One at a time, candidates from 10 crystals that contain sulfur are calculated with AM05 in Quantum ESPRESSO 7.5 until one shows a minimum direct gap of 2.28 eV, within 0.08 eV. All structures used here had first been relaxed with PBEsol. The search can draw on the mean atomic mass of each candidate, already known and given in the table below.

\begin{tabular}{lr}
\hline
candidate & mean atomic mass (u) \\
\hline
In2SeS (Pmn2\_1) & 85 \\
Zn6TeSe4S (P3m1) & 72 \\
MgZn3S4 (P3m1) & 44 \\
ZnPbSeS (P3m1) & 96 \\
Mg6TeSe4S (P3m1) & 52 \\
InTlS2 (P6\_3/mmc) & 96 \\
Zn5Se4S (R3m) & 67 \\
TaCuS3 (Pnma) & 68 \\
Mg3Se2S (I-4m2) & 44 \\
Cd5Se4S (R3m) & 91 \\
\hline
\end{tabular}

Among crystals that contain sulfur, a higher mean atomic mass has mostly gone together with a smaller minimum direct gap in earlier results, and the choice of candidates follows this trend. The calculation for the first candidate, Mg6TeSe4S, yields 1.42 eV. Too low a result calls for a lower mean atomic mass. The choice falls on MgZn3S4, whose mean atomic mass is 44 u, and it gives 2.30 eV. This crystal is therefore the one sought, and the search ends.